Among 9 crystals that contain vanadium, we look for one with a density of states near the Fermi level of 0.61 states/eV per atom, to within 0.01 states/eV per atom. Candidates are calculated one after another with LDA in Quantum ESPRESSO. The following table lists the mean nearest-neighbour distance of each candidate, known from earlier calculations.

| candidate | mean nearest-neighbour distance (Å) |
|---|---|
| V3Ir (Pm-3n) | 2.4149 |
| ZrVSi2 (Pmmm) | 2.6239 |
| HfVSi2 (Pmmm) | 2.6068 |
| ZrVSi2 (Pmn2_1) | 2.4735 |
| VS2 (CdI2 type) | 2.3085 |
| V4C3N (Pm-3m) | 2.0383 |
| HfTiVO6 (P3m1) | 2.0185 |
| VAlB (Cmcm) | 2.0666 |
| VGe2 (P6_222) | 2.5540 |

The choice is guided by earlier results for crystals that contain vanadium: in these, a larger mean nearest-neighbour distance mostly comes with a higher density of states near the Fermi level.

For V4C3N, the first candidate, the calculated density of states near the Fermi level is 0.56 states/eV per atom. The value is below the target. The next candidate, VAlB, has a larger mean nearest-neighbour distance of 2.0666 Å and yields 0.62 states/eV per atom. This is the crystal that was looked for. The search took two runs.